The aim is to find the biaxial strain in the (0001) plane at which Y2ScInN4 (R3m) has a band gap of 0.53 eV, to within 0.03 eV. Each run uses LDA in CP2K. The crystal structures were relaxed beforehand with PBE. No setting other than -4.5, -3, -1.5 and 0 % is available for a run.

Starting at 0 %, the calculation returns 0.75 eV. A value too high at the extreme setting leaves settings on one side only. Of these, -1.5 % comes next. Its result is 0.62 eV.

By a linear estimate from the two most recent runs, the target lies at about -2.5 %. At -3 %, the nearest available setting, the result is 0.48 eV. The search ends without a match. Settings -3 % and -1.5 % are neighbours, and their results bracket the target of 0.53 eV. Neither is within the tolerance. The nearest result is 0.48 eV, from -3 %. Linear interpolation places the target at about -2.5 %.